### Search over strain along [010] under uniaxial stress for a chosen density of Al2GaSb3 (Imm2)

The density of Al2GaSb3 (Imm2) was to be brought to 4.53 g/cm³, within 0.01 g/cm³, by choosing the strain along [010] under uniaxial stress. Each run used PBE in VASP. Runs were possible only at -2, -1, 0, +1 and +2 %.

Run 1 was made at 0 % and gave 4.48 g/cm³. The last value came out too low. As stretching a crystal usually lowers its density, the appropriate side was clear, and -1 % produced 4.51 g/cm³. A straight line through the last two runs reached the target at about -1.7 %. The nearest available setting, -2 %, gave 4.53 g/cm³. That met the target of 4.53 g/cm³ within the tolerance, which closed the search.